PBE calculations in Quantum ESPRESSO, one candidate at a time, are used to find which of 8 crystals that contain calcium reaches a mean nearest-neighbour distance of 2.35 Å within 0.02 Å. For guidance, the mean atomic mass of each candidate is listed:

```
candidate,structure,mean atomic mass (u)
CaBi2O4,R3m,74.6
SrCaZn5Ni5,Cmm2,62.3
Cs2CaHgF6,Fm-3m,62.0
SrCaZr2O6,Imm2,40.6
BaCaTi2O6,I4mm,36.9
Ca3PI3,Pm-3m,76.0
BaCaCd2O4,P4/mmm,58.3
SrCaZrFeO6,F-43m,37.1
```

Earlier results for crystals that contain calcium show that a higher mean atomic mass mostly goes with a larger mean nearest-neighbour distance, which guides the choice.

The calculation begins with Cs2CaHgF6 and yields 2.48 Å.

Since the value lies above the target, we turn to BaCaCd2O4, whose mean atomic mass is lower at 58.3 u. It gives 2.34 Å.

With this result, the crystal matching 2.35 Å is found.